Which of 10 crystals that contain sodium has a band gap of 2.0 eV, to within 0.1 eV? The band gap is obtained candidate by candidate from LDA calculations in GPAW. The calculations start from structures that had already been relaxed with r2SCAN.

The candidates and their previously known mean atomic mass are as follows.

```
candidate,structure,mean atomic mass (u)
NaTi2BiO6,P4/mmm,42
NaTl2RhF6,Fm-3m,65
NaSrInHg,P4/nmm,107
NaNbO3,R3c,33
NaLi2LaBi2,P-3m1,99
NaLaSn2O6,I-42m,50
NaSrHg2,Heusler,128
NaLi2LaSb2,P-3m1,70
NaPbSb,P4/nmm,117
NaInF2,R-3m,44
```

For crystals that contain sodium, previous results show a smaller band gap in most cases where the mean atomic mass is higher. This relation directs the search.

Calculated first, NaNbO3 has a band gap of 2.9 eV. The value lies above the target. The search therefore moves to NaLi2LaSb2, with a higher mean atomic mass of 70 u, and obtains 0.3 eV. The last two results, taken on a straight line, point to a mean atomic mass of about 46 u. The closest remaining crystal, NaInF2 with 44 u, gives 0.0 eV. The result for NaInF2 moved away from the target, contrary to the rule of thumb, so the mean atomic mass does not determine the outcome alone. The search continues. Since the result is too low, NaTi2BiO6 is chosen next for its lower mean atomic mass (42 u). Its calculation yields 1.9 eV. This crystal is therefore the one sought, and the search ends.